# Selecting from crystals of three elements a crystal of given mean nearest-neighbour distance

Which of 12 crystals of three elements has a mean nearest-neighbour distance of 2.67 Å, within 0.04 Å? Calculations with r2SCAN+rVV10 in VASP answer this, one candidate at a time.

Each candidate's mean atomic mass is known beforehand, as the following table shows.

| candidate | structure | mean atomic mass (u) |
|---|---|---|
| TiMo2S6 | P-31m | 48.01 |
| Sb2TeSe2 | R-3m | 105.81 |
| HfSiO4 | P-6m2 | 45.10 |
| PbTiO3 | R3m | 60.61 |
| WMoSi4 | P4/mmm | 65.36 |
| AlBiO3 | P3m1 | 56.79 |
| TiSi2C3 | P3m1 | 23.34 |
| K2BrCl | R-3m | 48.39 |
| TaAlRu2 | Heusler | 102.52 |
| ZrMoS4 | P-6m2 | 52.57 |
| HfAlNi2 | Heusler | 80.71 |
| HfSnS4 | P2/m | 70.91 |

Previous calculations on crystals of three elements indicate that the mean nearest-neighbour distance is mostly larger where the mean atomic mass is higher. This relation, limited to crystals of three elements, is used to choose the next candidate.

We begin with Sb2TeSe2, for which the calculation gives 2.88 Å.

The value is above the target, and the next candidate is therefore TaAlRu2, whose mean atomic mass of 102.52 u is lower. Its result is 2.66 Å.

This meets the target 2.67 Å within the tolerance, and the search among the crystals concludes after two runs.